# Screening films with (001) faces that contain palladium for a set value of net spin moment per atom

We look for a crystal among 9 films with (001) faces that contain palladium with a net spin moment per atom of 1.25 μB, to within 0.03 μB. Each run covers one candidate, with PBEsol in Quantum ESPRESSO 7.5. Earlier calculations have already provided the density of states near the Fermi level of every candidate:

| candidate | crystal structure | film | DOS within 0.2 eV of the Fermi level (states/eV per atom) |
|---|---|---|---|
| NiPd(001) | C2/m | 4.3 Å | 1.65 |
| Fe2CoPd(001) | Cmcm | 8.1 Å | 0.85 |
| Ni2Pd(001) | C2/c | 10.5 Å | 1.67 |
| Co3AgPd(001) | – | 8 Å, Ag at the surface | 1.08 |
| Co3CuPd(001) | – | 8 Å, Cu at the surface | 1.12 |
| CoPd(001) | C2/m | 4.4 Å | 1.25 |
| Co2Pd3(001) | – | 10 Å, Co at the surface | 1.28 |
| NiPd3(001) | C2/c | 8.8 Å | 1.66 |
| Ni4Pd(001) | C2/m | 10.6 Å | 1.74 |

Among films with (001) faces that contain palladium, a higher density of states near the Fermi level has mostly gone with a smaller net spin moment per atom in earlier results, and the choice follows this.

Run 1, Co2Pd3(001): 1.02 μB. The value falls short, so we choose a lower density of states near the Fermi level. Co3AgPd(001), with 1.08 states/eV per atom, gives 1.16 μB. A straight line through the last two results meets the target at a density of states near the Fermi level of about 0.95 states/eV per atom, so we calculate Fe2CoPd(001), the nearest remaining at 0.85 states/eV per atom, and get 2.01 μB. With all three runs done, the search has not reached its target of 1.25 μB. The density of states near the Fermi level sought should fall between 0.85 states/eV per atom and 1.08 states/eV per atom, as the results and the search rule indicate, but the untried candidates all lie outside that range. The closest value, 1.16 μB, belongs to Co3AgPd(001).